Crystals that contain niobium: search by density of states near the Fermi level

We search 11 crystals that contain niobium for one with a density of states near the Fermi level of 0.8 states/eV per atom, within 0.1 states/eV per atom, and calculate each candidate in turn with LAK in VASP. All structures come from a prior relaxation with PBEsol. The known mean atomic mass of every candidate appears in the following table.

```
candidate,mean atomic mass (u)
HfTaNb2N4 (R-3m),75.2
Ta3Nb3Pb2 (R32),154.5
ZrNbSi4 (Amm2),49.4
TaNbCo6 (P-6m2),78.4
TaNb3N4 (P-6m2),64.5
Nb6InTl (Pm-3),109.6
HfTi2NbN4 (P2/m),52.9
Nb4CN3 (P-3m1),53.2
TaNbO4 (Cmmm),56.3
TiNbPb2O6 (P4/mmm),65.1
NbCo2 (cubic Laves),70.3
```

Earlier results for crystals that contain niobium suggest a rule of thumb. If the mean atomic mass is higher, the density of states near the Fermi level is mostly higher as well, and this steers the search. First comes Nb4CN3, with a result of 0.3 states/eV per atom. This is too low, so we move to a crystal with a higher mean atomic mass: TaNbCo6, with 78.4 u. It gives 0.7 states/eV per atom. So this crystal is the one we look for, found after two runs.